To find out which strain along [100] under uniaxial stress gives Zn2SeS (Cm) a band gap of 1.708 eV, within 0.003 eV, we carry out a series of LDA calculations in SIESTA. The crystal structures had been relaxed beforehand with r2SCAN. Calculations are available only at the following settings: -1, -0.5, 0, +0.5 and +1 %.

The search opens with a run at 0 %, which gives 1.678 eV. Since the result is too low and one point says nothing about the trend, we add a run at +0.5 %. It gives 1.652 eV. From a linear estimate based on the last two runs, the target should be reached near −0.58 %. The closest setting we can use is −0.5 %, and it yields 1.702 eV. Continuing in the same direction to −1 % gives 1.709 eV, as the previous step had not gone far enough. That is close enough to the target of 1.708 eV, and the search stops.